Looking among 10 crystals that contain selenium for a density of 6.035 g/cm³ within 0.100 g/cm³. Density is calculated for one candidate at a time, with PBE+D3(BJ) in VASP 6.6.1.

Mean atomic mass, already known, for each candidate:

```json
[
  {"candidate": "Nb3VSe4S4 (P3m1)", "mean atomic mass (u)": 64.48},
  {"candidate": "ZrHf2Se6 (C2/m)", "mean atomic mass (u)": 102.45},
  {"candidate": "Ga2Sb2Te3Se3 (Cm)", "mean atomic mass (u)": 100.27},
  {"candidate": "GeSeS (Ima2)", "mean atomic mass (u)": 61.22},
  {"candidate": "Re2Mo2Se3S5 (Pm)", "mean atomic mass (u)": 80.13},
  {"candidate": "ScNbTe2Se2 (Pmn2_1)", "mean atomic mass (u)": 91.83},
  {"candidate": "Nb4Se5S3 (P3m1)", "mean atomic mass (u)": 71.89},
  {"candidate": "Os2TeSe3 (P3m1)", "mean atomic mass (u)": 124.16},
  {"candidate": "Mo4Te2Se3S3 (P3m1)", "mean atomic mass (u)": 81.01},
  {"candidate": "ReMoTeSeS2 (Pm)", "mean atomic mass (u)": 92.14}
]
```

For crystals that contain selenium, earlier results link a higher mean atomic mass mostly to a higher density, which guides the next choice.

First candidate: Nb3VSe4S4, density 5.511 g/cm³. The result is too low, so Nb4Se5S3 follows, its mean atomic mass higher at 71.89 u. Result 6.060 g/cm³. This crystal meets the target of 6.035 g/cm³ within tolerance. Search ends.